**Finding a crystal with a chosen density among crystals of space group I4_1/amd**

This section searches 14 crystals of space group I4_1/amd for a density of 6.22 g/cm³ within 0.10 g/cm³. Each candidate is calculated in turn with LDA in GPAW. We start from the known mean atomic mass of the candidates, listed below.

| candidate | mean atomic mass (u) |
|---|---|
| CdCu2O4 | 43.4 |
| LiGaO2 | 27.2 |
| TiO2 | 26.6 |
| SnO2 | 50.2 |
| GeO2 | 34.9 |
| GaCuSe2 | 72.8 |
| AlSb | 74.4 |
| Si | 28.1 |
| LiInO2 | 38.4 |
| LiScO2 | 21.0 |
| Ge | 72.6 |
| LuVO4 | 48.3 |
| LiAlO2 | 16.5 |
| AuO2 | 76.3 |

For crystals of space group I4_1/amd, earlier results link a higher mean atomic mass to a mostly higher density, and the search relies on this link.

Our first calculation, for LiScO2, gives a density of 3.60 g/cm³.

The result is too low. A higher mean atomic mass points to SnO2, with 50.2 u, and the calculation gives 6.29 g/cm³.

The result matches the target within the tolerance, which identifies this crystal as the one sought.